Which biaxial strain in the (001) plane brings the volume per atom of AlGa5N6 (Cm) to 11.44 Å³, within 0.02 Å³, was established by successive PBEsol calculations with VASP 6.6.1. Calculations are available only at -1.6, -0.8, 0, +0.8 and +1.6 %, so the search is confined to these settings.

A first run at 0 % produces 11.21 Å³. It is known that stretching a crystal usually gives it more volume. As the result so far was too low, the search continued with +0.8 %, yielding 11.32 Å³.

A linear estimate based on the two most recent runs places the target near +1.67 %, so the next calculation is made at +1.6 %, the closest available setting. It yields 11.43 Å³. This lies within the tolerance, and the search ended there.

In the table below, the runs described above appear in the sequence in which they were performed.

| strain (%) | volume per atom (Å³) |
|---|---|
| 0 | 11.21 |
| 0.8 | 11.32 |
| 1.6 | 11.43 |